Calculations with PBEsol in VASP are used to find, among 11 crystals of three elements, a crystal whose volume per atom equals 13.4 Å³ to within 0.6 Å³. Only one candidate is calculated at a time. The table below summarizes the mean atomic mass of each candidate, which does not need to be calculated.

| candidate | mean atomic mass (u) |
|---|---|
| WMo5N6 (C2/m) | 62 |
| Ba2AlPd2 (Fdd2) | 103 |
| AlNO4 (P6_3mc) | 17 |
| Zr4AlSn (P-6m2) | 85 |
| Hf3IrSi4 (Pm) | 105 |
| MnFeNi6 (Pmm2) | 58 |
| Sc2GeTe4 (Cmme) | 96 |
| Zr3Si3N8 (P-6) | 34 |
| MgCuP (P6_3/mmc) | 40 |
| Cd6SeS5 (P-3m1) | 76 |
| Fe2Ni9Pd (Cmmm) | 62 |

Earlier results for crystals of three elements show that those with a higher mean atomic mass mostly have a larger volume per atom. This was used to guide the choice of candidates.

The first candidate is Sc2GeTe4, for which a volume per atom of 28.0 Å³ is obtained. With the result above the target, Zr3Si3N8 is selected next for its lower mean atomic mass of 34 u. This yields 13.5 Å³. With 13.5 Å³, the value for Zr3Si3N8 lies within the tolerance of the target of 13.4 Å³, and the search is concluded.